Goal: find the biaxial strain in the (001) plane that brings the mean nearest-neighbour distance of LaAlO3 (cubic perovskite) to 2.020 Å within 0.002 Å, using PBEsol+D3(BJ) calculations in SIESTA. The settings open to me are -2, -1, 0, +1 and +2 %. Nothing in between can be run.

A first calculation at 0 % yields 2.033 Å. The value so far is too high. Since stretching a crystal usually moves its atoms apart, I moved to -2 %, which gave 2.005 Å. A linear estimate from the last two points puts the target near -0.9 %. I ran the closest setting, -1 %, and got 2.019 Å. This is close enough to the target of 2.020 Å, and the search ends after three runs.